# On the ionisation energy of films with (100) faces and the search for a target value

The aim is to find, among 16 films with (100) faces, a crystal whose ionisation energy equals 5.110 eV to within 0.100 eV. Candidates are evaluated successively by HSE06@PBE calculations with GPAW. The crystal structures entering these calculations had been optimized with PBEsol. For each candidate, the band gap has been determined in earlier calculations. These values are collected below.

```
candidate            crystal structure                     film  band gap (eV)
Cd3Te2Se(100)                    I-4m2                    4.5 Å          2.506
NbGaO4(100)                       C2/m                   17.9 Å          5.372
Hf5Se2O8(100)                        –  12 Å, Se at the surface          1.303
SiO2(100)                            –   10 Å, O at the surface          6.575
GaInS2(100)                     Pmn2_1                    3.8 Å          1.925
Te8Se(100)                          C2                    3.7 Å          1.631
ZnTl2GeSe4(100)                  I-42m                    7.9 Å          1.350
Zn2CdTe3(100)                    I-4m2                    6.6 Å          2.170
GaInTe5(100)                       I-4                    7.9 Å          1.881
Al2Ga2AsP2Cl3(100)                   –  10 Å, As at the surface          2.023
La2AlGaO6(100)                    I4/m                   10.8 Å          4.976
SnSiO4(100)                     Pmn2_1                    7.4 Å          2.239
BaHCl(100)                      P4/nmm                   10.9 Å          4.405
Al2Ga2In2As3P3(100)                  –    8 Å, P at the surface          1.732
BaTa2O6(100)                      Pbam                    9.1 Å          4.677
Te8S(100)                           C2                    7.4 Å          1.248
```

As earlier results for films with (100) faces show, candidates whose band gap is larger usually have an ionisation energy that is higher as well. The search is steered by this trend.

Calculation of the ionisation energy of ZnTl2GeSe4(100), the first candidate, gives 6.162 eV. With the result too high, Te8S(100) is selected for its smaller band gap (1.248 eV). Its calculated value is 5.066 eV. Accordingly, this is the crystal in question, and the search ends here.